Tuning the volume per atom of ScInN2 (R-3m) by means of the strain along [0001] under uniaxial stress

At what strain along [0001] under uniaxial stress does the volume per atom of ScInN2 (R-3m) reach 11.646 Å³, to within 0.010 Å³? This is answered with a series of PBEsol calculations in the unnamed plane-wave code. The permitted settings are fixed at -4.5, -3, -1.5 and 0 %, and no other values can be requested.

A first calculation at 0 % returns 11.843 Å³. At this point the result is too high. It is known that stretching a crystal usually gives it more volume, so the search moves to -1.5 %, obtaining 11.741 Å³. Drawing a straight line through the two most recent points suggests about -2.9 %. The closest setting that can be used is -3 %, yielding 11.642 Å³. This meets the target of 11.646 Å³ within the tolerance, which concludes the search.